Which of 14 crystals that contain magnesium has a minimum direct gap of 3.059 eV, to within 0.200 eV? To find out, the minimum direct gap is calculated for one candidate at a time with PBEsol+D3 in GPAW. Each structure had first been relaxed with PBEsol, a separate method from that used for the calculations themselves. The candidates and their known values of mean atomic mass are these:

| candidate | mean atomic mass (u) |
|---|---|
| Mg2ZnO3 (P-3m1) | 27.0 |
| MgF2 (P6_222) | 20.8 |
| Mg4TeO7 (F-43m) | 28.1 |
| MgAlGaO4 (Imma) | 26.4 |
| MgHgSe2 (P-4m2) | 95.7 |
| MgCd2Te3 (P3m1) | 105.3 |
| MgCdTe2 (P3m1) | 98.0 |
| Mg2C (antifluorite) | 20.2 |
| MgCdSe2 (P3m1) | 73.7 |
| Mg3Te2Se (P3m1) | 67.8 |
| MgAl2O4 (spinel) | 20.3 |
| MgZn3Se2S2 (Cmm2) | 55.3 |
| Mg4TeSe3 (P3m1) | 57.7 |
| Mg2SiO4 (P-3m1) | 20.1 |

For crystals that contain magnesium, past results indicate that the mean atomic mass and the minimum direct gap tend to move in opposite directions. A higher mean atomic mass therefore points to a smaller minimum direct gap, which informs the next choice. We start with MgHgSe2, which gives 0.621 eV. Too low, so we turn to a lower mean atomic mass, choosing MgZn3Se2S2 (55.3 u), which gives 1.730 eV. The last result is too low. Going to a lower mean atomic mass means Mg4TeO7, with 28.1 u, and its result is 0.732 eV. The result for Mg4TeO7 moved away from the target, against the rule of thumb, so the mean atomic mass is not all that counts. The search goes on. To bring the value up, the next choice has a lower mean atomic mass: Mg2SiO4, at 20.1 u, giving 4.720 eV. A straight line through the last two points suggests a mean atomic mass near 23.4 u. Of those left, MgF2 (20.8 u) comes closest, and yields 6.506 eV. Contrary to the rule of thumb, MgF2 takes us further from the target, a reminder that the mean atomic mass is not the whole story. We carry on. Since the value is above the target, a crystal with a higher mean atomic mass comes next. Mg2ZnO3, whose mean atomic mass is 27.0 u, yields 3.155 eV. With that result, the search has found its crystal, after six runs.